### Finding the share of Cr replaced by Pt that gives CrSe2 (single layer) a wanted mean nearest-neighbour distance

At which share of Cr replaced by Pt does the mean nearest-neighbour distance of CrSe2 (single layer) reach 2.525 Å, within 0.002 Å? To answer this, calculations with PET-OMat-S in UPET 0.3.1 are run at several settings. A run is possible at each of 0, 25, 50, 75 and 100 %, and these are the only settings we can use.

We begin at 25 %, where the calculation yields 2.505 Å. This is too low, and a single run does not tell us which way to move, so a second run is made at 0 %. It gives 2.493 Å. A straight line through the last two runs reaches the target at about 67 %. The nearest available setting is 75 %, and there the result is 2.525 Å. The target is met at 75 %, where the result is 2.525 Å. This took three runs.